Suppose we need a lattice parameter c of 9.9514 Å, within 0.1000 Å, and have 13 crystals of space group I-4 that contain nitrogen to choose from. Using SevenNet-l3i5 in SevenNet 0.13.0, we calculate the lattice parameter c of one candidate after another. This table lists the known mean atomic mass of each candidate.

```
candidate  mean atomic mass (u)
GaIn2AsN4                 53.79
Mg2SiSnN4                 31.43
Ca2TiGeN4                 32.09
Al2GaInN4                 36.82
YGaIn2N4                  55.54
Si5GeN8                   23.22
AlNO4                     17.50
AlGaIn2N4                 47.80
AlIn2BN4                  40.43
Ga2CdGeN4                 47.56
AlIn2SbN4                 54.30
ScGaIn2N4                 50.04
MgCdPb2N4                 75.89
```

We can use a trend from earlier results: in crystals of space group I-4 that contain nitrogen, a higher mean atomic mass usually comes with a larger lattice parameter c.

We start with Al2GaInN4. Its lattice parameter c comes out as 9.1113 Å. Since the value is too low, the next candidate has a higher mean atomic mass: AlGaIn2N4 with 47.80 u, giving 9.3768 Å. Draw a straight line through the last two results: it reaches the target at a mean atomic mass of about 71.56 u. Among those left, MgCdPb2N4 with 75.89 u is nearest. Its result is 10.2149 Å. To come down, we choose YGaIn2N4, whose mean atomic mass is lower, at 55.54 u. Its result is 9.9673 Å. This is the crystal we were looking for.